At which biaxial strain in the (010) plane does the band gap of Mo2SeS3 (Pmm2) reach 0.87 eV, within 0.03 eV? Calculations with HSE06@PBE in GPAW are used to find it. Before these calculations, all structures were relaxed with PBE+D3(BJ). Runs are possible at 0, +1.2, +2.4 and +3.6 % only.

Run 1, at 0 %: 1.23 eV. Because the first run sat at the edge of the range and its value was too high, the search can only move in one direction. +1.2 % is next and yields 1.13 eV. A straight line through the last two runs reaches the target at about +4.3 %. The nearest available setting is +3.6 %, which gives 0.68 eV. From the last two runs, a linear estimate gives roughly +2.6 %. The closest setting that can be used is +2.4 %. It yields 0.89 eV. This is within the tolerance, and the search ends after four runs.